Search over share of Se replaced by S for a target lattice parameter c in BaSe2 (C2/c)

The task was to find the share of Se replaced by S at which the lattice parameter c of BaSe2 (C2/c) reached 9.0790 Å, within 0.0100 Å. This was determined with WC calculations in SIESTA. The calculations could be set up at 0, 25, 62.5, 87.5 and 100 % and at no other settings.

The search started at 25 %, which gave 9.1684 Å. Too high. A further run at 0 % was made to establish the direction and returned 9.2264 Å. A linear estimate from the last two results put the target at about 64 %. The run was made at 62.5 %, the closest setting, and gave 9.0783 Å. This was within the tolerance, and the search ended after three runs.